This section identifies a crystal among 11 crystals of space group P-4m2 whose density equals 5.44 g/cm³ within 0.10 g/cm³. Each candidate is calculated in turn with PBE in VASP. All candidates come with a known mean atomic mass, given in the following table.

| candidate | mean atomic mass (u) |
|---|---|
| B4Cl | 16 |
| Y3NbO2 | 65 |
| B3N | 12 |
| AgRuS2 | 68 |
| Ge2Sn | 88 |
| Zn3CdTe4 | 102 |
| OsB2Sb3 | 96 |
| Be3CdS4 | 33 |
| MgBe2SeS2 | 31 |
| Al3BN2 | 20 |
| Mg3CdTe4 | 87 |

Earlier results for crystals of space group P-4m2 show that those with a higher mean atomic mass mostly have a higher density, and this guides the choice of candidates. The first candidate is Al3BN2, whose density comes out at 2.12 g/cm³. The value falls short of the target. We therefore choose Mg3CdTe4, whose mean atomic mass is higher at 87 u, and obtain 4.14 g/cm³. To bring the value up, we move to Zn3CdTe4, which has a higher mean atomic mass (102 u). Its result is 5.47 g/cm³. With this result inside the tolerance, the search identifies this crystal and concludes after three runs.